# Screening crystals of space group P3m1 that contain nitrogen by formation energy

Which of these 13 crystals of space group P3m1 that contain nitrogen reaches a formation energy of −0.853 eV/atom, to within 0.040 eV/atom? To find out, we run PBE+D3 calculations in CP2K, one crystal after another.

Each candidate's volume per atom is known from previous calculations and is listed below.

```
candidate	volume per atom (Å³)
GaAlN2	11.095
GaIn2N3	14.598
Al2In4Sb3N3	22.895
InBPN	13.981
AlGaPN	15.780
AlIn2AsN2	17.457
AlBN2	8.215
AlIn3As3N	24.046
AlBPN	11.432
Ga2InSbN2	17.473
AlGaInN3	12.645
GaInAsN	19.479
GaBPN	11.872
```

In earlier results for crystals of space group P3m1 that contain nitrogen, the formation energy was mostly higher where the volume per atom was larger. We use that to pick the next candidate. Our first calculation is for InBPN, with a result of −0.197 eV/atom. We need to come down, so we try AlBN2, whose volume per atom of 8.215 Å³ is smaller. The calculation gives −1.067 eV/atom. From the last two results, a linear estimate gives a volume per atom of about 9.633 Å³. GaAlN2, at 11.095 Å³, is the closest remaining candidate, and the calculation gives −1.004 eV/atom. We need to go up, so we try AlGaInN3, whose volume per atom of 12.645 Å³ is larger. The calculation gives −0.559 eV/atom. Drawing a straight line through the two latest results, we expect the target near a volume per atom of 11.621 Å³. The closest remaining candidate is AlBPN (11.432 Å³), which gives −0.834 eV/atom. The result lies within the tolerance, which makes this crystal the answer.